The question here is at which biaxial strain in the (0001) plane the mean nearest-neighbour distance of Ni4Si3Ge (R3) reaches 2.376 Å, within 0.002 Å. We answer it with calculations using PBE in the unnamed code. Results can be looked up for the settings -3.6, -2.4, -1.2 and 0 %, but not for any intermediate setting.

A first calculation at 0 % yields 2.384 Å.
We know that stretching a crystal usually moves its atoms apart. With the value too high, the next run uses -1.2 % and gives 2.375 Å.
With this result the target of 2.376 Å is met, and the search ends.
For an exact value of 2.376 Å, interpolation between the runs gives about -1.07 %.